Finding a crystal with a target minimum direct gap among crystals that contain tin

Here the search is over 13 crystals that contain tin for a minimum direct gap of 2.1 eV, allowing 0.1 eV. The calculations are done one at a time with PBE in FLEUR MaX-R8.1. The atomic positions and cell shapes were taken from a prior r2SCAN relaxation. The mean atomic mass is already known for every candidate, as listed below.

| candidate | mean atomic mass (u) |
|---|---|
| SiSn (wurtzite) | 73.4 |
| Hf2Sn2SeS7 (Cm) | 74.8 |
| SnO2 (fluorite) | 50.2 |
| TiSnPb2O6 (P4/mmm) | 67.7 |
| Sr2ZrSnO6 (Fm-3m) | 48.1 |
| Rb2SnCl6 (Fm-3m) | 55.8 |
| Ba2TiSnO6 (Fm-3m) | 53.7 |
| Hf2GeSnO8 (Cmmm) | 56.4 |
| SnSiO4 (Pmn2_1) | 35.1 |
| KSn2BiO6 (Fm-3m) | 58.1 |
| Si3Sn (R3m) | 50.7 |
| SrSnO3 (cubic perovskite) | 50.9 |
| BaSnO3 (cubic perovskite) | 60.8 |

To choose the next candidate, it helps that for crystals that contain tin a higher mean atomic mass has mostly gone with a smaller minimum direct gap in earlier results. The first candidate, SrSnO3, gives 2.3 eV. Since the result is too high, I moved to a crystal with a higher mean atomic mass, namely Ba2TiSnO6 (53.7 u), which gives 3.0 eV. Ba2TiSnO6 does not follow the rule of thumb: its result is further from the target. So other factors besides the mean atomic mass play a role. Since the result is too high, I moved to a crystal with a higher mean atomic mass, namely KSn2BiO6 (58.1 u), which gives 1.3 eV. A linear estimate based on the last two results points to a mean atomic mass of around 56.0 u. I took Rb2SnCl6, whose mean atomic mass of 55.8 u is closest, and got 2.6 eV. The value is above the target. A crystal with a higher mean atomic mass is needed, so I took Hf2GeSnO8 (mean atomic mass of 56.4 u), and it gives 2.1 eV. With this result the crystal counts as a match for 2.1 eV, and no further candidates need to be checked.